We look for a crystal with a density of 4.39 g/cm³, allowing 0.30 g/cm³. There are 14 candidates, all crystals of space group Pmmm. The calculations use PET-OMat-S in UPET, one candidate at a time. The candidates and their known mean atomic mass are listed here.

| candidate | mean atomic mass (u) |
|---|---|
| TaAlCoRu | 92 |
| YAl3N4 | 28 |
| Si3GeO8 | 24 |
| ZrHf2TiSi4 | 76 |
| ZrHfTi2O8 | 41 |
| Fe3Pd4Pt | 99 |
| NbCoNiIr | 101 |
| HfTi2WO8 | 49 |
| Fe2Ni4PdIr | 81 |
| Ti3MoSi4 | 44 |
| ZrNbNi2Si4 | 52 |
| Ti2NbN3 | 38 |
| NbVW2Si4Ge4 | 76 |
| Ru3W | 122 |

Among crystals of space group Pmmm, earlier results link mean atomic mass and density. A higher mean atomic mass mostly means a higher density. We pick candidates on that basis.

The calculation for ZrHfTi2O8 comes first. It gives a density of 5.76 g/cm³. The result is above the target. We pick a crystal with a lower mean atomic mass. This is YAl3N4, at 28 u. It gives 4.58 g/cm³. This crystal fits. The search stops here.